Among 10 crystals of four elements, one with a longitudinal speed of sound of 5.340 km/s is sought. The tolerance is 0.200 km/s. Calculations use MACE-MPA-0 in MACE 0.3.16 and cover one candidate per run. Earlier calculations give the mean nearest-neighbour distance for every candidate. The table lists them.

| candidate | mean nearest-neighbour distance (Å) |
|---|---|
| YSc2Al3N6 (Cm) | 2.015 |
| Zr4Ti2NbN7 (R-3m) | 2.226 |
| AlGaInP3 (P3m1) | 2.412 |
| Hf2Nb2MoC5 (R-3m) | 2.259 |
| Lu2ScNbO7 (Cm) | 1.978 |
| Zn3CdTe2Se2 (Pm) | 2.571 |
| HfTiPb2O6 (P4/mmm) | 2.164 |
| Ge3PbTe2Se2 (C2/m) | 2.879 |
| Ti2NiPtGe2 (R3m) | 2.478 |
| MgZn2HgS4 (P3m1) | 2.410 |

For crystals of four elements, earlier results link the mean nearest-neighbour distance to the longitudinal speed of sound. A larger mean nearest-neighbour distance mostly means a lower longitudinal speed of sound. Candidates are chosen accordingly.

The first calculation is for HfTiPb2O6. The result is 5.627 km/s.

The value lies above the target. So the next candidate should have a larger mean nearest-neighbour distance. Zr4Ti2NbN7 is chosen, at 2.226 Å. Its result is 7.918 km/s.

Against expectation, Zr4Ti2NbN7 moved the result away from the target. The mean nearest-neighbour distance does not explain everything. Since the value is too high, Zn3CdTe2Se2 follows. Its mean nearest-neighbour distance of 2.571 Å is larger. The calculation gives 3.643 km/s.

The last two results define a straight line. It reaches the target near a mean nearest-neighbour distance of 2.434 Å. AlGaInP3 is the nearest candidate left, at 2.412 Å. It gives 5.952 km/s.

Linear estimate: mean nearest-neighbour distance of about 2.454 Å. Nearest remaining candidate: Ti2NiPtGe2, at 2.478 Å. Result: 5.224 km/s.

The tolerance is met. This crystal is the result of the search.